Using PET-OMAD-S in UPET, I searched for the share of Ni replaced by Pd that brings the mean nearest-neighbour distance of ScNiSb (half-Heusler) to 2.635 Å, within 0.006 Å. The settings are limited to 0, 25, 50, 75 and 100 %, so any run has to use one of them.

I began with a run at 100 % and got 2.725 Å. My first run used a setting at one end of the available range, and its value was already too high. That left only the settings on one side, so I ran 50 % next, which gave 2.647 Å. The value moved the right way, not far enough. At 0 %, further on, I got 2.614 Å. A straight line through the last two runs reaches the target at about 32 %. The nearest setting available is 25 %, and it gave 2.633 Å. Since this lies within the tolerance, no further runs were needed. The search took four runs in total.